## A crystal with a given bulk modulus among crystals that contain arsenic

Calculations with MACE-MPA-0 in MACE are run on 11 crystals that contain arsenic, one after the other, until one has a bulk modulus of 42.68 GPa within 1.00 GPa. The mean nearest-neighbour distance of each candidate is known from earlier calculations:

```json
[
  {"candidate": "In3SbAs2", "structure": "Cmc2_1", "mean nearest-neighbour distance (Å)": 2.714},
  {"candidate": "GaIn5SbAs5", "structure": "Cm", "mean nearest-neighbour distance (Å)": 2.639},
  {"candidate": "Al2In5As5P2", "structure": "R3m", "mean nearest-neighbour distance (Å)": 2.562},
  {"candidate": "Ga7As3P4", "structure": "R3m", "mean nearest-neighbour distance (Å)": 2.412},
  {"candidate": "Al3Sb2As", "structure": "P3m1", "mean nearest-neighbour distance (Å)": 2.577},
  {"candidate": "AlSb3As2P2", "structure": "Pm", "mean nearest-neighbour distance (Å)": 2.559},
  {"candidate": "AlGa6InAs8", "structure": "Pm", "mean nearest-neighbour distance (Å)": 2.490},
  {"candidate": "Mg2AsBr", "structure": "R-3m", "mean nearest-neighbour distance (Å)": 2.763},
  {"candidate": "AlGa7Sb2As6", "structure": "Pm", "mean nearest-neighbour distance (Å)": 2.508},
  {"candidate": "Ga3In3As4P2", "structure": "Pm", "mean nearest-neighbour distance (Å)": 2.492},
  {"candidate": "PbAs2O6", "structure": "P-31m", "mean nearest-neighbour distance (Å)": 1.954}
]
```

The choice is guided by earlier results for crystals that contain arsenic. In these, the bulk modulus is mostly lower where the mean nearest-neighbour distance is larger.

A first calculation on In3SbAs2 gives 46.03 GPa.

To bring the value down, a crystal with a larger mean nearest-neighbour distance is chosen. This is Mg2AsBr (2.763 Å), which gives 42.23 GPa.

This crystal matches the target. No further candidates are needed.